Which of these 9 crystals that contain arsenic has a band gap of 1.366 eV, within 0.060 eV? I calculated the band gap with PBE0@PBE in GPAW 26.7.0, one candidate at a time. I used structures that had already been relaxed with PBEsol.

This table gives the mean atomic mass of each candidate, known before the search.

| candidate | mean atomic mass (u) |
|---|---|
| MgAs2O6 (Cmmm) | 30 |
| NaSrAs (P-62m) | 62 |
| Al6AsP5 (Cm) | 33 |
| Ca3SbAs (Pm-3m) | 63 |
| SrLiAs (P-6m2) | 56 |
| Ga3In2As5 (C2) | 81 |
| AlTlAsP (P3m1) | 84 |
| AlGa2AsP2 (Cm) | 51 |
| Ga4SbAsP2 (I-4) | 67 |

Among crystals that contain arsenic, a higher mean atomic mass has mostly gone with a smaller band gap in earlier results, so I let that guide which candidate to try. For SrLiAs, the first one I calculated, the band gap is 1.938 eV. That is too high, so next is a crystal with a higher mean atomic mass: Ga4SbAsP2, with 67 u. It gives 2.055 eV. Ga4SbAsP2 broke the rule of thumb, moving away from the target, so mean atomic mass is only a rough guide. The search continued. Since the result is above the target, I picked AlTlAsP, with a higher mean atomic mass of 84 u. Its result is 1.344 eV. This crystal is the match, and the search is finished after three runs.